Target band gap for BN (wurtzite) and the biaxial strain in the plane normal to [001] that gets there

Runs with PBE in the unnamed code are used to pin down the biaxial strain in the plane normal to [001] at which the band gap of BN (wurtzite) equals 4.91 eV, to within 0.02 eV. Only -3, -2.4, -1.8, -1.2, -0.6 and 0 % are on offer as run settings.

A first calculation at -1.2 % comes out at 5.12 eV. The value is above the target. With only one point the direction is unknown, so we try -1.8 %, which gives 5.06 eV. The last two runs, joined by a straight line, point to roughly -3.30 %. Running at -3 %, the nearest available, gives 4.92 eV. That is near enough to 4.91 eV. Search finished after three runs.